## Biaxial strain in the (001) plane needed for a given strain normal to the plane in ZrZn4Sb2As2 (P4/mmm)

At which biaxial strain in the (001) plane does the strain normal to the plane of ZrZn4Sb2As2 (P4/mmm) reach -0.93 %, within 0.20 %? Calculations with PET-OMAD-S in UPET answer this. We can run at -3, -1.5, +1.5 and +3 %. No other settings are possible.

A run at -3 % comes first. It gives 2.44 %. So far the result is too high. Since a crystal that is stretched in a plane usually gets thinner across it, the next run uses -1.5 %. The result is 1.13 %. The last two runs, joined by a straight line, hit the target near +0.9 %. The closest available setting is +1.5 %, which gives -1.06 %. The tolerance is met, so the search ends. It took three runs in total.